## Selecting crystals that contain aluminium by minimum direct gap

The search looks among 12 crystals that contain aluminium for one with a minimum direct gap of 3.6 eV ± 0.1 eV. Candidates are calculated one by one with HSE06 in VASP 6.6.1. All calculations used structures relaxed beforehand with r2SCAN. Known values of mean atomic mass for all candidates:

```
candidate              mean atomic mass (u)
AlGa5As2P4 (P3m1)                     54.11
Al2In4B2Sb3As5 (Amm2)                 79.67
ScAl5N6 (P-4m2)                       21.99
AlGa2InSb4 (Amm2)                     96.04
CaAlPO (P6_3mc)                       28.51
AlN (R3m)                             20.49
YAl2Ga3N6 (P-4m2)                     36.34
NbAlO4 (P-4m2)                        30.65
AlIn3AsP3 (P3m1)                      67.41
Al7Sb3P4 (R3m)                        48.43
Al5BAs6 (P3m1)                        49.60
AlInAsP (P3m1)                        61.92
```

The search draws on a trend seen earlier for crystals that contain aluminium: a higher mean atomic mass mostly comes with a smaller minimum direct gap.

The first candidate is YAl2Ga3N6, with a minimum direct gap of 2.9 eV. Since the value is below the target, the next candidate has a lower mean atomic mass: ScAl5N6 at 21.99 u, giving 4.0 eV. A linear estimate from the last two results points to a mean atomic mass near 27.21 u. The closest remaining candidate is CaAlPO, at 28.51 u, with 3.9 eV. Above target, so the search moves to NbAlO4, with a higher mean atomic mass (30.65 u), and obtains 3.6 eV. This value matches the target of 3.6 eV within the tolerance, so the search ends with this crystal.